**Finding a crystal with a given Young's modulus among crystals of space group Cm**

The task was to identify, among 13 crystals of space group Cm, a crystal with a Young's modulus of 201.6 GPa ± 6.0 GPa. I calculated candidates one by one using PET-OMAD-S in UPET 0.3.1.

Earlier calculations provide the volume per atom for all candidates. I list them here.

```
candidate,volume per atom (Å³)
In4Sb3P,32.1
Al3GaTe2S4,25.0
Ge7Sn3C2,21.2
ZnCd6Te6Se,32.4
Si9GeC2,16.4
TaSi3Ge2C2,14.2
In6SbAs5,29.3
Zr2VWN4,10.7
In5AsP4,25.9
Al3SbAs2,24.9
ZrHfV4,15.8
Sc5AlN6,12.6
Si3GeSn3,26.0
```

Earlier results for crystals of space group Cm link the two properties: a larger volume per atom mostly means a lower Young's modulus. I pick the candidate accordingly.

1. Starting candidate: Zr2VWN4, result 387.2 GPa.
2. Since the value exceeds the target, I took Al3SbAs2, whose volume per atom is larger at 24.9 Å³. The result was 83.7 GPa.
3. Linear estimate: volume per atom of about 19.4 Å³. Nearest remaining candidate: Ge7Sn3C2, 21.2 Å³. Result: 89.8 GPa.
4. To bring the value up, I picked Sc5AlN6, with a smaller volume per atom (12.6 Å³), and got 197.8 GPa.

That matches the target of 201.6 GPa within the tolerance, so this is the crystal I was after.